For CsLaS2 (R-3m), the biaxial strain in the (11-20) plane is varied until the volume per atom is 33.096 Å³ within 0.070 Å³. All runs use r2SCAN in GPAW 26.7.0. The settings open to calculation are -0.8, 0, +0.8 and +1.6 %, and no others.

At -0.8 % the result is 32.535 Å³. The value so far is too low. Since stretching a crystal usually gives it more volume, the next run uses 0 %, which gives 32.890 Å³.

By a straight line through the last two runs, the target lies near +0.46 %. At +0.8 %, the nearest available setting, the result is 33.253 Å³. No available setting gives 33.096 Å³ within the tolerance. It falls between the results for 0 % and +0.8 %, and the closer of these is +0.8 %, with 33.253 Å³. Linear interpolation suggests about +0.45 %.